Which of the crystals of four elements has the wanted elastic constant C33?

We search 10 crystals of four elements for an elastic constant C33 of 416.00 GPa, within 10.00 GPa, using MACE-MPA-0 calculations in MACE 0.3.16, one candidate after another.

Known from earlier calculations, the volume per atom of each candidate is given in the following table.

```
candidate          volume per atom (Å³)
YAuTeO (P3m1)                    23.511
AlGaIn2O6 (P-6m2)                11.628
AlGaMo4C2 (P-6m2)                13.257
Ni4CuPdSn2 (R-3m)                13.741
HfTiWC2 (R3m)                    12.446
Zn3TeSeS (P3m1)                  24.485
LuScAl2O6 (P-3m1)                10.966
GaInAg2S4 (I-42m)                23.693
AlGa2In2N5 (R-3m)                10.735
In2CuGeO6 (P-6m2)                12.115
```

In earlier results for crystals of four elements, crystals with a larger volume per atom mostly show a lower elastic constant C33. That is the rule used here to select candidates.

As a first candidate, AlGaIn2O6 gives 269.15 GPa.

That is too low, so the next candidate should have a smaller volume per atom: AlGa2In2N5, with 10.735 Å³. It gives 414.54 GPa.

AlGa2In2N5 meets the target of 416.00 GPa with 414.54 GPa, after two runs.